Using r2SCAN+rVV10 in the unnamed code, we looked for the pressure at which the band gap of ZrPbN2 (P3m1) comes to 0.843 eV, allowing a deviation of 0.020 eV. Calculations are available only at 0, 1.5, 3, 4.5 and 6 GPa, so the answer is limited to these settings.

We started at 0 GPa, which gives 1.232 eV. With the first run at an extreme setting giving too high a value, there was only one way to go, and 3 GPa was run next, giving 0.949 eV. By a linear estimate from the last two results the target lies near 4.1 GPa, so the next run was at 4.5 GPa, the closest available, giving 0.844 eV. With this the target of 0.843 eV is met within the tolerance, and the search is complete.